## Finding the share of C replaced by Ge at which C (diamond) reaches a target bulk modulus

For C (diamond), we look for the share of C replaced by Ge that gives a bulk modulus of 127 GPa within 20 GPa. Each run is a calculation with GFN1-xTB in tblite 0.8.0. Calculations can be carried out only at the following settings: 0, 25, 62.5 and 100 %.

Starting at 100 %, the value comes out as 69 GPa.

An extreme setting was tried first. Its result falls short of the target, which leaves settings on one side only. Next: 62.5 %, with 121 GPa. Since this is within the tolerance, the search is complete.